We sought the thickness of a film with (100) faces at which the ionisation energy of GeO2 (rutile) reaches 8.840 eV, within 0.020 eV, using r2SCAN calculations in the unnamed code. Within this study, runs can be made at 4.4, 8.9, 13.3 and 17.7 Å and at no other setting.

Starting from 13.3 Å, we obtain 8.748 eV. A second run at 8.9 Å, made because the first value was too low and the direction not yet known, yields 8.841 eV. Since this result is within the tolerance, no further runs were needed. In total, the search took two runs.